# Y2SO2 (P-3m1): biaxial strain in the (11-20) plane required for a given minimum direct gap

Calculations with PBEsol in CP2K 2026.2 are used to find the biaxial strain in the (11-20) plane at which the minimum direct gap of Y2SO2 (P-3m1) equals 2.99 eV to within 0.01 eV. The geometries were taken from a previous relaxation with PBE. The available settings are limited to -1, 0, +1 and +2 %, and no runs are possible in between.

Starting at 0 %, the result is 3.21 eV. The value exceeds the target. To establish which way to go, a run at +1 % follows. It gives 3.11 eV. Fitting a straight line to the last two results puts the target near +2.2 %. A run at +2 %, the nearest available setting, yields 2.99 eV. That meets the target of 2.99 eV within the set tolerance, so no further runs are needed.

All runs from this section are given below in order of execution.

```
strain (%)  minimum direct gap (eV)
0                              3.21
1                              3.11
2                              2.99
```